Using VASP with LDA, we search for the biaxial strain in the (10-10) plane at which the mean nearest-neighbour distance of MgHgSe2 (R3m) equals 2.5873 Å within 0.0020 Å. Calculations are possible at -2, -1, 0, +1 and +2 %, but not at any setting in between.

We start at 0 %, which gives 2.5729 Å. Our value is too low. It is known that stretching a crystal usually moves its atoms apart, so the search continues with +1 %. This gives 2.5797 Å. From a straight line through the two most recent points, the target lies near +2.1 %. At +2 %, the nearest available setting, the result is 2.5864 Å. That is within the tolerance, so the search finishes after three runs.

The runs discussed so far are summarised below, in the order in which they were performed.

| strain (%) | mean nearest-neighbour distance (Å) |
|---|---|
| 0 | 2.5729 |
| 1 | 2.5797 |
| 2 | 2.5864 |